We seek the pressure at which LiLaHfTiO6 (F-43m) has a density of 6.21 g/cm³, within 0.02 g/cm³. The answer comes from PET-MAD-S 1.6 calculations in UPET. Only the settings 0, 2.5, 5 and 10 GPa are available for runs.

The first run, at 10 GPa, gives 6.53 g/cm³. A value that is too high calls for a change of setting. Since pressure raises the density, the change went toward 2.5 GPa. This gave 6.30 g/cm³. Drawing a straight line through the last two results gives about -0.4 GPa. The run at 0 GPa, the nearest setting, yields 6.22 g/cm³. This is within the tolerance, and the search ends.